The aim is to find, among 12 crystals that contain iodine, one with a volume per atom of 14.97 Å³ within 1.00 Å³. Candidates are calculated one by one using r2SCAN in VASP.

The mean atomic mass of each candidate is already known and is listed below.

| candidate | mean atomic mass (u) |
|---|---|
| Pt2IN (P-4m2) | 133 |
| Cs4Au4I3Br9 (Amm2) | 121 |
| Rb2SnI6 (P2_1/c) | 117 |
| CsPbI3 (Cmcm) | 144 |
| Cd4IN6Cl (C2) | 58 |
| CsICl2 (R-3m) | 83 |
| Sr2I2O (Cmmm) | 89 |
| TlGeI3 (R3m) | 132 |
| CsKICl (R3m) | 84 |
| Cs2SnI4Cl2 (I4/mmm) | 107 |
| CsPbI3 (Pnma) | 144 |
| LiI (wurtzite) | 67 |

Among crystals that contain iodine, a higher mean atomic mass has mostly gone with a larger volume per atom in earlier results. The search uses this to decide which candidate to try.

The calculation for CsKICl, the first candidate, yields a volume per atom of 43.52 Å³.

Since the value is too high, Cd4IN6Cl is tried next because of its lower mean atomic mass of 58 u. Its result is 14.74 Å³.

This is the crystal the search was looking for, so it ends here.